The goal is an electron affinity of 3.998 eV for WSe2 (P6_3/mmc), within 0.010 eV. We change the number of layers and calculate the electron affinity with LDA, using VASP. We did not relax the structures with the same method. The relaxation was done before, with rVV10. You can run the calculation at 1, 2, 3 and 4 layers, but at no other setting.

The first run is at 3 layers. It gives 4.087 eV. The value is too high. We do not yet know the direction. A second run at 4 layers gives 4.128 eV. The last step went the wrong way. So we try 2 layers, on the other side. This gives 3.994 eV. This lies within the tolerance. The search took three runs.

For reference, the table below lists the runs in the order in which they were carried out.

| layers | electron affinity (eV) |
|---|---|
| 3 | 4.087 |
| 4 | 4.128 |
| 2 | 3.994 |